# Locating the pressure at which Cs2AgBiCl6 (Fm-3m) reached the desired lattice parameter a

Calculations with PBEsol in VASP were made to find at which pressure the lattice parameter a of Cs2AgBiCl6 (Fm-3m) would come to 10.5585 Å, with a tolerance of 0.0200 Å. Calculations could be performed at 0, 1, 2 and 4 GPa, and at these settings alone.

The search began at 0 GPa, where the value came out at 10.6740 Å. The value obtained so far was too high. Since pressure usually shortens the lattice parameters, the next run used 2 GPa, which gave 10.4762 Å. A linear estimate from the last two runs placed the target near 1.2 GPa. The run was made at the nearest available setting, 1 GPa, and gave 10.5666 Å. This lay within the tolerance of the target, and the search ended there after three runs.

The entries in the table below follow the sequence in which the calculations were performed.

| pressure (GPa) | a (Å) |
|---|---|
| 0 | 10.6740 |
| 2 | 10.4762 |
| 1 | 10.5666 |